Using PBEsol in CP2K, we calculate the maximum zone-centre phonon frequency without LO shift of 11 crystals that contain mercury, one at a time, until we find one at 256 cm⁻¹ within 8 cm⁻¹. For each candidate, the bulk modulus is already known from earlier calculations. The values are collected in the following table.

| candidate | structure | bulk modulus (GPa) |
|---|---|---|
| Hg2As3I | C2/c | 42.7 |
| HgTe | wurtzite | 41.7 |
| HgSe | zinc blende | 49.8 |
| Cd4HgTe5 | R3m | 42.3 |
| Li2HgSn | F-43m | 40.7 |
| Cd2HgSeS2 | Imm2 | 57.4 |
| Hg4TeSe2S | P3m1 | 48.2 |
| BaHgF4 | R-3m | 74.2 |
| Hg4Se3S | P3m1 | 51.0 |
| CaHgC2O6 | R-3 | 82.8 |
| CdHgSeS | P3m1 | 54.7 |

Earlier results show that, for crystals that contain mercury, the maximum zone-centre phonon frequency without LO shift is mostly higher where the bulk modulus is higher. This is the rule we use to pick candidates.

Our first calculation is for Cd2HgSeS2, with a result of 281 cm⁻¹. We are too high, which points to a crystal with a lower bulk modulus. With 54.7 GPa, CdHgSeS fits, and it gives 256 cm⁻¹. This is the crystal we were looking for.